The question is which pressure brings the mean nearest-neighbour distance of ZnTe (P6_3mc) to 2.59 Å, within 0.01 Å. Calculations with PBEsol in the unnamed code answer it. The available settings are 0, 1, 2 and 4 GPa. No others can be run.

First setting: 4 GPa. Result: 2.57 Å.

The value so far is too low. It is known that pressure usually brings the atoms closer together. This points to 1 GPa. The run there gave 2.61 Å.

A straight line through the last two runs reaches the target near 2.5 GPa. The nearest available setting is 2 GPa. It gives 2.59 Å.

This meets the target of 2.59 Å within the tolerance. The search stops after three runs.